Searching films with (11-20) faces for a crystal with the wanted surface energy

I search 10 films with (11-20) faces for a surface energy of 2.71 J/m², within 0.09 J/m². Each candidate gets its own PET-OMAD-S calculation in UPET.

From earlier calculations, the candidates have the following values of mean nearest-neighbour distance.

| candidate | crystal structure | film | mean nearest-neighbour distance (Å) |
|---|---|---|---|
| Zn2TeSe(11-20) | P3m1 | 6.1 Å | 2.442 |
| Nb3VC2(11-20) | P3m1 | 7.7 Å | 2.063 |
| CdPbTe2(11-20) | R-3m | 8.8 Å | 2.867 |
| Mg(11-20) | R-3m | 9.6 Å | 3.123 |
| SrAl2Si2(11-20) | P-3m1 | 12.5 Å | 2.610 |
| CsLiS(11-20) | P6_3/mmc | 6.4 Å | 2.606 |
| ZrWC2(11-20) | P-6m2 | 6.1 Å | 2.095 |
| MoSi3C4(11-20) | P3m1 | 4.7 Å | 1.833 |
| AlGa3SbAs3(11-20) | P3m1 | 4.1 Å | 2.432 |
| CuAu2Sn3(11-20) | R-3c | 3.7 Å | 2.624 |

The choice follows a trend from earlier results for films with (11-20) faces: a larger mean nearest-neighbour distance mostly comes with a lower surface energy.

1. Nb3VC2(11-20) goes first, at 3.05 J/m².
2. That is too high, so I take a crystal with a larger mean nearest-neighbour distance next: ZrWC2(11-20), whose mean nearest-neighbour distance is 2.095 Å. It gives 2.66 J/m².

It falls within the tolerance, so this crystal is the one, found after two runs.